## Finding the share of S replaced by Se that gives LiGaS2 (I-42d) a target volume per atom

We look for the share of S replaced by Se at which LiGaS2 (I-42d) has a volume per atom of 19.848 Å³, within 0.200 Å³, using PBEsol calculations in the unnamed plane-wave code. Calculations are available only at the following settings: 0, 25, 50, 75 and 100 %.

At 25 %, the result is 20.480 Å³.
This is too high, and one run does not show which way to go. A second run at 50 % gives 21.253 Å³.
The last two runs, joined by a straight line, point to about 5 %. The run at 0 %, the nearest setting, gives 19.711 Å³.
The result is close enough to the target of 19.848 Å³, and the search stops here.